At which biaxial strain in the (110) plane does the minimum direct gap of GaInCdSe4 (I-4) come to 2.02 eV, within 0.02 eV? This was determined from GLLB-SC calculations in GPAW. The structures used were not relaxed with the present method but had been relaxed earlier with r2SCAN. Runs can only be performed at the following settings: -4.5, -3, -1.5 and 0 %.

The first run, at -4.5 %, gives 1.86 eV.

-3 % was taken next, giving 2.03 eV. This follows because the first run, made at an extreme setting, was too low, so only settings on one side were left.

With this, the tolerance is satisfied and the search was stopped.

An interpolation between the calculated points places exactly 2.02 eV at roughly -3.09 %.